A crystal with an elastic constant C44 of 50 GPa, within 1 GPa, was sought among 10 crystals with the rock-salt structure. The elastic constant C44 was calculated for one candidate after another with r2SCAN+rVV10 in VASP.

The table below gives the mean nearest-neighbour distance for each candidate, as obtained in earlier calculations.

```json
[
  {"candidate": "RbH", "mean nearest-neighbour distance (Å)": 2.9765},
  {"candidate": "YSb", "mean nearest-neighbour distance (Å)": 3.0960},
  {"candidate": "PbS", "mean nearest-neighbour distance (Å)": 2.9656},
  {"candidate": "YBi", "mean nearest-neighbour distance (Å)": 3.1484},
  {"candidate": "LiCl", "mean nearest-neighbour distance (Å)": 2.5374},
  {"candidate": "PbSe", "mean nearest-neighbour distance (Å)": 3.0741},
  {"candidate": "ZrSi", "mean nearest-neighbour distance (Å)": 2.6959},
  {"candidate": "CdO", "mean nearest-neighbour distance (Å)": 2.3539},
  {"candidate": "CdS", "mean nearest-neighbour distance (Å)": 2.7205},
  {"candidate": "CdSe", "mean nearest-neighbour distance (Å)": 2.8330}
]
```

For crystals with the rock-salt structure, a larger mean nearest-neighbour distance has been found in earlier results to go mostly with a lower elastic constant C44. The choice was guided by this.

1. The search was started with YSb, which gave 28 GPa.
2. Too low a result was obtained, and the next candidate, LiCl, was picked for its smaller mean nearest-neighbour distance of 2.5374 Å. Its result is 28 GPa.
3. To bring the result up, CdO was taken next, as its mean nearest-neighbour distance of 2.3539 Å is smaller. It gave 51 GPa.

The tolerance is met, so this is the crystal that was being looked for.